Finding the biaxial strain in the (0001) plane that gives TaWS4 (P-6m2) a set volume per atom

At which biaxial strain in the (0001) plane does the volume per atom of TaWS4 (P-6m2) reach 18.786 Å³, within 0.030 Å³? optB88-vdW calculations in CP2K 2026.2 answer this. No setting other than -1, -0.5, 0, +0.5 and +1 % can be run.

Starting point: +0.5 %, giving 19.258 Å³.

The current result is too high. Because stretching a crystal usually gives it more volume, the step goes to 0 %. It gives 19.104 Å³.

A linear estimate based on the last two runs gives about −1.03 %. The closest setting available is −1 %, with 18.789 Å³.

The result is close enough to 18.786 Å³, and the search ends here.

The following table gives every run described above, listed in the order of execution.

| strain (%) | volume per atom (Å³) |
|---|---|
| 0.5 | 19.258 |
| 0 | 19.104 |
| −1 | 18.789 |